Among 10 crystals that contain magnesium, a crystal with an effective electron mass of 0.09 mₑ, within 0.01 mₑ, was sought. Candidates were calculated one after another using PBEsol in VASP.

Earlier calculations had already given minimum direct gap for every candidate. These values are listed below.

```
candidate,structure,minimum direct gap (eV)
Mg2Cd3O5,R3m,0.297
CaMgC2N4,C2/m,4.187
Mg2Bi2O7,C2/m,0.598
Mg2Zn2CdTe5,I-4m2,1.333
Mg4Zn3O7,R3m,2.293
Mg3ZnSi2Sn2O12,P1,2.422
MgCdHgTe3,Imm2,0.586
Mg2HgTe2S,P3m1,0.616
Mg2BeCd2HgTe6,Pm,1.083
Mg5Se4S,I-4m2,2.594
```

Candidates were picked using a trend seen in earlier results for crystals that contain magnesium, where those with a larger minimum direct gap mostly showed a larger effective electron mass.

The first calculation, for MgCdHgTe3, gave 0.06 mₑ.

The result was below the target, so the next candidate had a larger minimum direct gap. This was Mg2HgTe2S (0.616 eV), which gave 0.09 mₑ.

This crystal was accepted as the one sought, which ended the search.